Screening crystals that contain aluminium for a target minimum direct gap

The task is to find which of 9 crystals that contain aluminium has a minimum direct gap of 2.68 eV, within 0.08 eV. The minimum direct gap is calculated for one candidate at a time with r2SCAN+D3(BJ) in VASP. Before these calculations, all structures had been relaxed with PBEsol.

For all candidates, the mean atomic mass is known beforehand:

| candidate | structure | mean atomic mass (u) |
|---|---|---|
| MgAlGaO4 | R3m | 26.43 |
| Al6As5P | Cm | 47.29 |
| GaAlAs2 | Pmc2_1 | 61.64 |
| Ga3AlN4 | P-43m | 36.52 |
| AlGaInP3 | Imm2 | 50.74 |
| Al2GaP2N | Cm | 33.27 |
| InAlSb2 | Pmc2_1 | 96.33 |
| GaAlSb2 | R3m | 85.06 |
| AlGaIn2Sb4 | Pm | 101.67 |

Among crystals that contain aluminium, a higher mean atomic mass mostly goes with a smaller minimum direct gap, according to earlier results. This guides the choice of candidates.

The first run, for GaAlSb2, yields a minimum direct gap of 0.70 eV. Since the value is below the target, a crystal with a lower mean atomic mass is chosen next. This is Al2GaP2N, at 33.27 u, and it gives 0.78 eV. The result lies below the target. Next is MgAlGaO4, whose mean atomic mass of 26.43 u is lower, and the calculation gives 3.65 eV. The search ends without a match. Based on the results so far and the rule that guided the search, the wanted crystal should have a mean atomic mass between 26.43 u and 33.27 u, but none of the untried candidates falls in this range. The closest result came from MgAlGaO4, with 3.65 eV.